## Control of the minimum direct gap of Mg2GeSnN4 (Pc) by biaxial strain in the (100) plane

The target is a minimum direct gap of 1.643 eV ± 0.020 eV for Mg2GeSnN4 (Pc). The required biaxial strain in the (100) plane is found from PBE runs in VASP. Calculations are available only at -0.75, 0, +0.75 and +1.5 %.

We begin at 0 % and obtain 1.698 eV. The result lies above the target. To find the direction, we calculate at +1.5 % and obtain 1.521 eV.

The linear estimate is about +0.47 %. Its nearest available setting, +0.75 %, returns 1.613 eV. The neighbouring settings 0 % and +0.75 % bracket the target of 1.643 eV, but neither result is within tolerance. The closest is +0.75 %, with 1.613 eV. Linear interpolation between the two reaches the target at about +0.49 %.